The maximum zone-centre phonon frequency without LO shift of crystals that contain silicon and the search for a given value

The question was which of 8 crystals that contain silicon has a maximum zone-centre phonon frequency without LO shift of 999.2 cm⁻¹, within 6.0 cm⁻¹. The maximum zone-centre phonon frequency without LO shift had to be calculated with rigid-ion Morse in LAMMPS for one candidate at a time. The table below lists the volume per atom of each candidate, as known from earlier calculations.

```
candidate	structure	volume per atom (Å³)
Mg4SiGeO8	F-43m	10.0
SiO2	P6_222	13.8
Zr2SiSnO8	Cmm2	11.4
SiGeSn2O8	Cmm2	10.4
MgCu2SiO4	P-3m1	11.0
TiSiO4	Cmmm	9.4
MgSiO3	R-3	9.3
SiGe2SnO8	P3m1	21.6
```

In earlier results for crystals that contain silicon, the volumes per atom and maximum zone-centre phonon frequencies without LO shift mostly rise together, a larger volume per atom going with a higher maximum zone-centre phonon frequency without LO shift. I used this when choosing among the candidates.

1. The search began with Mg4SiGeO8, which gave 895.5 cm⁻¹.
2. The result being too low, the next candidate was SiO2, which has a larger volume per atom (13.8 Å³). It gave 1076.9 cm⁻¹.
3. On a straight line through the two latest results, the target corresponds to a volume per atom of about 12.2 Å³. Among the remaining crystals, Zr2SiSnO8 is closest at 11.4 Å³. It gave 970.4 cm⁻¹.

I regret that the search ended without finding a crystal that meets the requirement. By the rule that guided it and by the results obtained, the volume per atom of the wanted crystal should fall between 11.4 Å³ and 13.8 Å³. No untried candidate lies in that interval. Of all the crystals computed, Zr2SiSnO8 came closest, with 970.4 cm⁻¹.